A crystal is sought among 10 crystals that contain oxygen whose density lies within 0.100 g/cm³ of 5.880 g/cm³. The candidates are calculated in turn with PBE+D3, run in CP2K. The following table gives the known mean atomic mass of every candidate.

```
candidate  structure  mean atomic mass (u)
Ca2PbO4         Pbam                  50.2
GaPO4         P3_121                  27.4
ZnO         P4_2/mnm                  40.7
SnO2           I-42d                  50.2
Bi4PIO4         C2/m                 105.8
LuGaIn2O6         R3                  57.0
LaGaO3          Imma                  51.3
KIO3              P1                  42.8
In2O3            R-3                  55.5
CuSnO2        P4/nmm                  53.6
```

Earlier results for crystals that contain oxygen show that those with a higher mean atomic mass mostly have a higher density. This guides the choice of candidates.

The calculation for In2O3, the first candidate, gives a density of 6.592 g/cm³. Since the value exceeds the target, we turn to a crystal with a lower mean atomic mass, Ca2PbO4 (50.2 u). Its result is 5.884 g/cm³. Since this value is within the tolerance of the target, the crystal is the one sought, found after two runs.